For Al3Ga4As7 (Cm), the biaxial strain in the (100) plane giving an in-plane stress of −2.147 GPa (within 0.400 GPa) is determined by a series of LDA runs in GPAW 26.7.0. Calculations are available for -2.4, -1.2, +1.2 and +2.4 % only.

At −2.4 %, the first run yields −4.099 GPa.

So far the value is too low. +1.2 % is tried next, since more stretching needs more tensile stress. It gives 1.934 GPa.

Linear estimation from the last two results gives about −1.2 %. At −1.2 %, the nearest setting available, −1.972 GPa is obtained.

This result lies within the tolerance, so no further runs are made.